The task is to pick out, from 12 crystals that contain cadmium, a crystal whose effective hole mass is 0.688 mₑ within 0.060 mₑ. Candidates are run one after another with LDA in FLEUR MaX-R8.1. The crystal structures used here come from relaxations done with PBEsol. Table of minimum direct gaps for the candidates, taken from earlier calculations:

```
candidate   structure  minimum direct gap (eV)
Mg3CdS4         P-43m                    2.497
CdS          wurtzite                    0.935
CdSe         wurtzite                    0.373
Al2CdS4        spinel                    2.424
MgZnCd2Te4       P3m1                    0.833
ZnCdSeS           R3m                    0.933
MgZn2CdO4        Amm2                    0.674
Ga2CdS4        spinel                    1.484
MgCdTe2          P3m1                    1.155
CdF2         fluorite                    3.250
CdGeO3           R-3c                    1.067
BeCdSeS          P3m1                    1.705
```

Within crystals that contain cadmium, earlier results suggest that a larger minimum direct gap mostly means a larger effective hole mass. Candidates picked with that in mind. Started with BeCdSeS. Its effective hole mass comes out at 0.433 mₑ. Result below target. Next candidate Al2CdS4, whose minimum direct gap of 2.424 eV is larger. It gives 0.646 mₑ. This crystal meets the target of 0.688 mₑ. Search ended after two runs.